This brief searches 17 crystals of two elements for a minimum direct gap of 4.935 eV within 0.200 eV. Candidates are calculated one by one with PBEsol+D3 in GPAW. Each structure had first been relaxed with PBE.

Listed below is the mean atomic mass of each candidate, known beforehand.

| candidate | mean atomic mass (u) |
|---|---|
| SiO2 (C2/c) | 20.0 |
| SiC (wurtzite) | 20.0 |
| AgI (wurtzite) | 117.4 |
| BaS2 (Cmmm) | 67.2 |
| Ga2Te3 (Cc) | 104.4 |
| SiO2 (rutile) | 20.0 |
| KS (P-62m) | 35.6 |
| SiO2 (P6_222) | 20.0 |
| GeO2 (Pa-3) | 34.9 |
| AgI (zinc blende) | 117.4 |
| LiI (wurtzite) | 66.9 |
| NaS (P-62m) | 27.5 |
| MgS (P6_3mc) | 28.2 |
| CuI (wurtzite) | 95.2 |
| ZnS (P6_3mc) | 48.7 |
| MgO (wurtzite) | 20.2 |
| Li2O (antifluorite) | 10.0 |

Among crystals of two elements, a higher mean atomic mass has mostly gone with a smaller minimum direct gap in earlier results. The choice follows this.

1. Candidate one is ZnS: 1.909 eV.
2. The last result is too low, so a crystal with a lower mean atomic mass comes next: Li2O, at 10.0 u. It gives 5.103 eV.

Target met: Li2O gives 5.103 eV, after two runs in all.